## Finding the biaxial strain in its plane that gives ZrMoS4 (single layer) a chosen film height

The task: find the biaxial strain in its plane at which ZrMoS4 (single layer) has a film height of 3.11 Å, to within 0.01 Å. We compute with PBE in Quantum ESPRESSO. Only 0, +1.2, +2.4 and +3.6 % are available as settings for the runs.

The search begins at 0 %, which gives 3.19 Å. The run at the extreme setting returns a value above the target. This leaves settings on one side only, and the next candidate there is +1.2 %. It yields 3.16 Å. The linear estimate from the last two runs points to about +3.2 %. We run at +3.6 %, the closest available setting, and obtain 3.10 Å. That is close enough to the target 3.11 Å, and the search ends. It takes three runs in total.

Here are all the runs from the steps above, listed in the order in which they run.

```
strain (%)  height (Å)
0                 3.19
1.2               3.16
3.6               3.10
```